Which of 12 crystals that contain nitrogen has a minimum direct gap of 0.85 eV, within 0.08 eV? The minimum direct gap is calculated for one candidate at a time with PBEsol in VASP 6.6.1.

For every candidate, the mean atomic mass is already known. It is listed in the table below.

| candidate | structure | mean atomic mass (u) |
|---|---|---|
| TiSiN2O | Cc | 24.0 |
| YScAlN3 | Cm | 33.8 |
| Sc3In4BN8 | P3m1 | 44.8 |
| HfSi3Ge2N8 | Cm | 37.1 |
| YGaN2 | I4_1/amd | 46.7 |
| Ca6SbPN2 | P4/mmm | 42.1 |
| Al4Ga3InN8 | Pm | 34.0 |
| Ca3AsN | Pnma | 41.8 |
| Sr2CrN3 | P-1 | 44.9 |
| YAl2N3 | P3m1 | 30.8 |
| Na2NbNO6 | R32 | 24.9 |
| Li3AgH8N4 | I-4 | 12.0 |

Earlier results for crystals that contain nitrogen show that those with a higher mean atomic mass mostly have a smaller minimum direct gap. This rule guides the choice of the next candidate.

We start with Sr2CrN3, which gives 0.71 eV.

The result is below the target. The next choice is a crystal with a lower mean atomic mass: Ca6SbPN2, at 42.1 u. It gives 0.47 eV.

For Ca6SbPN2, the value went the wrong way, contrary to the rule of thumb. This shows that the mean atomic mass is not the only factor. We continue. To raise the result, we choose a lower mean atomic mass. The candidate HfSi3Ge2N8 (37.1 u) gives 1.51 eV.

Linear estimate from the last two results: mean atomic mass about 40.3 u. The nearest remaining candidate, Ca3AsN at 41.8 u, gives 0.80 eV.

No further crystals need to be checked, because this result is within the tolerance. This crystal is the one that was looked for.